# InAs (zinc blende): the thickness of a film with (110) faces at which a target electron affinity is reached

The electron affinity of InAs (zinc blende) is to be brought to 3.938 eV, within 0.040 eV, by choice of the thickness of a film with (110) faces. Runs at several settings are calculated with revPBE in SIESTA. The calculations were done on structures that had previously been relaxed with PBEsol. Only the settings 4.3, 8.6, 12.9 and 17.2 Å can be used for the runs.

First, 17.2 Å is tried. This gives 4.066 eV.

Too high a value was returned by the first run, made at an extreme setting. This left settings on a single side, of which 12.9 Å was taken next. It gave 3.921 eV.

Since the tolerance is satisfied, the search stops at this point, after two runs.